## Steering the minimum direct gap of NaF (rock salt) with the thickness of a film with (001) faces

The goal is to find the thickness of a film with (001) faces at which the minimum direct gap of NaF (rock salt) comes to 6.01 eV, give or take 0.01 eV. The tool for this is PBE, run in FLEUR. The geometries used here were relaxed in advance with LDA. The calculations could be run only at 4.5, 6.8, 9 and 11.3 Å.

A first run at 6.8 Å returns 5.92 eV.

So far the value is too low. To learn which way to move, we also run at 11.3 Å. That gives 6.01 eV. This meets the target closely enough, and the search ends.